The aim here is to find the biaxial strain in the (11-20) plane at which the mean nearest-neighbour distance of ZnO (wurtzite) reaches 1.965 Å, within 0.001 Å. The calculations use PBEsol in SIESTA. Calculations were possible only at -1, 0, +1 and +2 %.

The search begins at 0 %, with a result of 1.969 Å.

The value so far is too high. Since stretching a crystal usually moves its atoms apart, the next setting should lie on the side that corrects this, so we try -1 %, which gives 1.965 Å. With this result inside the tolerance, we can stop the search.